## Which of the point defects in crystals that contain tungsten has the wanted defect formation energy

The task is to find which of 8 point defects in crystals that contain tungsten has a defect formation energy of 4.91 eV, to within 0.10 eV. We work through the candidates one by one. The calculations use LDA in SIESTA 5.4.2.

The table below lists the outward shift of the neighbours of each candidate. These values come from earlier calculations.

```json
[
  {"candidate": "WS2", "crystal structure": "P6_3/mmc", "defect": "S vacancy, cell of 23 atoms", "mean outward shift of neighbours (Å)": -0.041},
  {"candidate": "Ir2RuWO8", "crystal structure": "Cmm2", "defect": "O vacancy (site 2 of 4), cell of 23 atoms", "mean outward shift of neighbours (Å)": -0.148},
  {"candidate": "TaWS4", "crystal structure": "–", "defect": "W-on-Ta antisite, sheet, cell of 36 atoms", "mean outward shift of neighbours (Å)": -0.031},
  {"candidate": "WMoSe2S2", "crystal structure": "P-6m2", "defect": "Mo vacancy, cell of 23 atoms", "mean outward shift of neighbours (Å)": 0.018},
  {"candidate": "WMoSe4", "crystal structure": "P-6m2", "defect": "Se-on-W antisite, cell of 24 atoms", "mean outward shift of neighbours (Å)": 0.094},
  {"candidate": "TiWSeS3", "crystal structure": "P3m1", "defect": "W vacancy, cell of 23 atoms", "mean outward shift of neighbours (Å)": 0.002},
  {"candidate": "WSeS", "crystal structure": "Pm", "defect": "S vacancy (site 2 of 4), cell of 23 atoms", "mean outward shift of neighbours (Å)": -0.059},
  {"candidate": "WMoO4", "crystal structure": "P-6m2", "defect": "Mo vacancy, cell of 23 atoms", "mean outward shift of neighbours (Å)": 0.091}
]
```

Earlier results for point defects in crystals that contain tungsten show a trend. Those with a larger outward shift of the neighbours mostly have a higher defect formation energy. I used this to choose the next candidate. We start with the W-on-Ta antisite in TaWS4. The result is 0.58 eV. This is too low. So we pick a crystal with a larger outward shift of the neighbours: the Se-on-W antisite in WMoSe4, with 0.094 Å. It gives 4.92 eV. This is within the tolerance. So this crystal is the one, found after two runs.